**Finding a crystal with a given volume per atom among crystals of space group P6_3mc**

The task is to pick, from 11 crystals of space group P6_3mc, one with a volume per atom of 32.49 Å³, allowing 1.00 Å³ either way. The volume per atom of each candidate is calculated with LDA in CP2K 2026.2, one at a time. The table below gives the known mean atomic mass of each candidate.

| candidate | mean atomic mass (u) |
|---|---|
| KSnBi | 122.26 |
| KCdSb | 91.09 |
| VBiC2 | 70.99 |
| HgS | 116.33 |
| TiGeO4 | 30.75 |
| ZnPbTe2 | 131.94 |
| GaS | 50.89 |
| RbSnAs | 93.03 |
| TiSiC2 | 24.99 |
| MgZn2O3 | 33.84 |
| Ga2InN3 | 49.38 |

For crystals of space group P6_3mc, earlier results show that the mean atomic mass and the volume per atom mostly rise together, so that a higher mean atomic mass goes with a larger volume per atom. We used this trend to pick the next candidate.

We begin the search with VBiC2 and obtain a volume per atom of 16.61 Å³. Since we are below the target, we look for a higher mean atomic mass. For ZnPbTe2 it is 131.94 u, and the result is 32.68 Å³. This crystal fulfils the target of 32.49 Å³. It is the one we were looking for, found after two runs.